Search over pressure for Zr2HfTiO8 (P-4m2). Target density: 6.663 g/cm³ ± 0.030 g/cm³. Method PBE, program unnamed. We can compute at 0, 4, 8 and 16 GPa, and at no setting in between.

Starting at 16 GPa: 7.211 g/cm³. Current result: too high. Because pressure raises the density, 8 GPa is the setting to try next. The run gives 6.957 g/cm³.

Drawing a line through the last two results gives about −1.3 GPa. At 0 GPa the result is 6.648 g/cm³. This result is close enough to 6.663 g/cm³, and the search ends.